Using PBEsol in the unnamed plane-wave code, we compute the formation energy of 11 crystals of space group P-3m1 that contain silicon one by one until a candidate reaches -0.540 eV/atom within 0.100 eV/atom.

The following table collects the mean nearest-neighbour distance of each candidate as obtained in earlier calculations.

| candidate | mean nearest-neighbour distance (Å) |
|---|---|
| Mg2SiO4 | 1.77 |
| SrSi2Sn2 | 2.79 |
| Ru3Si2 | 2.42 |
| SnSiO4 | 1.73 |
| Co2NiSi6 | 2.28 |
| YTi2Si2 | 2.61 |
| YAl2Si2 | 2.58 |
| SiCO4 | 1.46 |
| LaAlSi2 | 2.62 |
| Sr2MnSiO6 | 1.99 |
| SiGe3 | 2.41 |

Among crystals of space group P-3m1 that contain silicon, earlier results indicate that the mean nearest-neighbour distance and the formation energy mostly rise together, with a larger mean nearest-neighbour distance pointing to a higher formation energy. This guides the search.

1. For SiCO4, the first candidate, the calculation gives -1.461 eV/atom.
2. The value falls short of the target. We therefore choose Mg2SiO4, whose mean nearest-neighbour distance is larger at 1.77 Å, and obtain -2.828 eV/atom.
3. Contrary to the rule of thumb, Mg2SiO4 takes the value further from the target. The mean nearest-neighbour distance evidently does not decide the outcome alone, and the search goes on. To bring the value up, we move to SrSi2Sn2, which has a larger mean nearest-neighbour distance (2.79 Å). Its result is -0.161 eV/atom.
4. A straight line through the last two results puts the target at a mean nearest-neighbour distance of about 2.65 Å. Of the remaining candidates, LaAlSi2 comes closest (2.62 Å) and gives -0.547 eV/atom.

This makes it the crystal sought, and the search stops here.